# Looking through crystals that contain antimony for a given band gap

I used HSE06 in VASP to find which of 9 crystals that contain antimony reaches a band gap of 0.30 eV. The tolerance was 0.06 eV, and each run covered one candidate. Before these calculations, the structures were relaxed with PBE.

Each candidate's mean atomic mass is already available. I list them below.

| candidate | structure | mean atomic mass (u) |
|---|---|---|
| B2SbAs | P-4m2 | 54.58 |
| Al6SbAs4P | Cm | 51.19 |
| Na3Sb | P6_3/mmc | 47.68 |
| In6SbAs4P | R3 | 95.11 |
| Bi3Sb5 | Cm | 154.47 |
| In2SbP | P3m1 | 95.59 |
| GaAlSb2 | Pmn2_1 | 85.06 |
| AlIn3Sb4 | R3m | 107.31 |
| MnPtSb | half-Heusler | 123.93 |

The choice was guided by earlier results for crystals that contain antimony. In those, a higher mean atomic mass mostly came with a smaller band gap.

In2SbP came first. Its band gap is 0.00 eV.

The result is below the target. I moved to a crystal with a lower mean atomic mass, GaAlSb2 with 85.06 u. It comes out at 1.21 eV.

A straight line through the last two results puts the target at a mean atomic mass of about 92.98 u. In6SbAs4P comes nearest among those left, at 95.11 u. It gives 0.30 eV.

This is the one. The search among the crystals stops here.